Finding which of the 14 crystals of space group Pmmm has a Debye temperature of 152.0 K, within 20.0 K, meant calculating the candidates one after the other, which I did with PET-MAD-S 1.6 in UPET. The following table gives the mean nearest-neighbour distance of all the candidates, as found in earlier calculations.

| candidate | mean nearest-neighbour distance (Å) |
|---|---|
| TiVSi2 | 2.56 |
| Sc3GaN4 | 2.19 |
| Zr2Pb2N3F3 | 2.26 |
| ScTaH2 | 1.93 |
| Sc3InN4 | 2.25 |
| TiNbSi2 | 2.59 |
| TaVSi2 | 2.54 |
| TiTaSi2 | 2.58 |
| Ti2AlGa | 2.78 |
| VWSi2 | 2.52 |
| TaVW2 | 2.74 |
| Hg3SnTe2Se2 | 2.96 |
| CsPbIF2 | 2.82 |
| NaSc2AgTeSe3 | 2.82 |

The choice was guided by earlier results for crystals of space group Pmmm, where those with a larger mean nearest-neighbour distance mostly have a lower Debye temperature.

The search began with Ti2AlGa, at 483.2 K.

This was too high, which called for a larger mean nearest-neighbour distance. I chose Hg3SnTe2Se2 at 2.96 Å, and the result was 157.5 K.

That makes this crystal the one being looked for, and the search stops here.